Finding the biaxial strain in the (001) plane that gives SiO2 (rutile) its wanted density

The task: find the biaxial strain in the (001) plane that gives SiO2 (rutile) a density of 4.331 g/cm³, within 0.005 g/cm³. We use r2SCAN in the unnamed plane-wave code. The available runs use -1.5, -1, -0.5 and 0 %, and nothing lies in between.

At 0 %, the first calculation yields 4.270 g/cm³. So far the value is too low. We know that stretching a crystal usually lowers its density. This points to -0.5 % as the next setting, and it yields 4.302 g/cm³. The last two runs, joined by a straight line, point to about -0.95 %. At -1 %, the nearest available setting, we find 4.334 g/cm³. This meets the target of 4.331 g/cm³ within the tolerance, after three runs in total.